Which of 11 gallium-doped crystals has a change in volume per atom of 1.1 %, within 0.1 %? The change in volume per atom is calculated with HSE06 in VASP, one candidate at a time. The table lists the distance to the site's neighbours of each candidate from earlier calculations.

```
candidate    crystal structure                      defect  mean distance to neighbours (Å)
AgInTe2                  P-4m2  Ga-doped, cell of 32 atoms                            2.664
InAgSe2                  I-42d  Ga-doped, cell of 40 atoms                            2.435
Cu2HgSiTe4               I-42m  Ga-doped, cell of 40 atoms                            2.745
Mg2C              antifluorite  Ga-doped, cell of 24 atoms                            2.276
AlCdAsSe                   R3m  Ga-doped, cell of 28 atoms                            2.485
MgSiP2                   I-42d  Ga-doped, cell of 64 atoms                            2.349
BN                 zinc blende  Ga-doped, cell of 54 atoms                            1.779
SiC2N4                   Pn-3m  Ga-doped, cell of 56 atoms                            1.680
AlAgO2                P6_3/mmc  Ga-doped, cell of 32 atoms                            1.979
GeN2                      Pa-3  Ga-doped, cell of 24 atoms                            2.050
CuAgHgGeTe4                I-4  Ga-doped, cell of 40 atoms                            2.700
```

The choice among gallium-doped crystals is guided by earlier results. Within gallium-doped crystals, a larger distance to the site's neighbours mostly comes with a smaller change in volume per atom.

For Ga-doped Cu2HgSiTe4, the first candidate, the change in volume per atom comes out as -0.1 %.

The result falls short of the target. Ga-doped MgSiP2, whose distance to the site's neighbours is smaller at 2.349 Å, follows and gives 0.5 %.

A linear estimate from the last two results gives a distance to the site's neighbours of about 1.953 Å. Of the remaining candidates, Ga-doped AlAgO2 (1.979 Å) is closest. It yields 1.2 %.

The crystal matches the target of 1.1 %. The search ends after three runs.